A target strain normal to the plane of −0.48 % for Ta2WCN2 (Pm), within 0.10 %, is approached by varying the biaxial strain in the (010) plane, with each run computed using PET-MAD-S 1.6 in UPET 0.3.1. Only the settings -2.4, -1.2, +1.2 and +2.4 % were accessible to the calculations.

A value of 0.65 % results from the initial calculation at −1.2 %. The current value was too high. Given that a crystal that is stretched in a plane usually gets thinner across it, a run at +2.4 % was carried out, and −0.95 % was found. The target is estimated at roughly +1.3 % by a straight line through the last two points. The calculation is performed at the nearest available setting, +1.2 %, giving −0.50 %. The target of −0.48 % is thus met within the tolerance, and no further runs were required.